# Tuning the elastic constant C33 of GaN (wurtzite) by pressure

This search concerned the pressure needed for GaN (wurtzite) to reach an elastic constant C33 of 399 GPa, within 2 GPa. The elastic constant C33 was calculated with PBEsol, using Quantum ESPRESSO. Runs were possible at 0, 1.5, 3, 4.5 and 6 GPa and at no intermediate or further settings.

Starting at 0 GPa, the first result was 384 GPa. Since the first run was at the limit of the range and gave too low a value, every remaining candidate lay on one side of it. The following run used 1.5 GPa and returned 392 GPa. A straight line through the last two runs reached the target at about 2.8 GPa. The nearest available setting was 3 GPa, which gave 400 GPa. The search was therefore finished, having reached 399 GPa within the tolerance.